Locating the thickness of a film with (110) faces that yields a desired mean nearest-neighbour distance for GaAs (zinc blende)

This section locates the thickness of a film with (110) faces at which the calculated mean nearest-neighbour distance of GaAs (zinc blende) equals 2.4359 Å, within 0.0010 Å. All runs use PBEsol in VASP 6.6.1. Only the settings 4, 8, 12.1 and 16.1 Å are admissible for the calculations.

Starting from 12.1 Å, the calculation gives 2.4383 Å. The value is too high. To learn which way to move, a second run at 4 Å is made, giving 2.3960 Å. Between 4 Å and 12.1 Å the result crosses the target, so the run at 8 Å follows, giving 2.4355 Å. This value falls inside the tolerance, which concludes the search.